This section determines, by LDA calculations in CP2K, the share of S replaced by Se that brings the volume per atom of S (Pm-3m) to 16.227 Å³ with a tolerance of 0.300 Å³. Only the settings 0, 25, 50, 75 and 100 % are available for these runs.

Run one is made at 50 % and gives 18.834 Å³.

This is above the target, and a single run does not show which way to move, so a second run is made at 100 %. It gives 21.354 Å³.

The change was in the wrong direction. A run on the opposite side, at 25 %, gives 17.515 Å³.

Still short of the target, though heading the right way, so the next run goes on to 0 %. The result is 16.128 Å³.

This falls within tolerance, so the search is complete after four runs.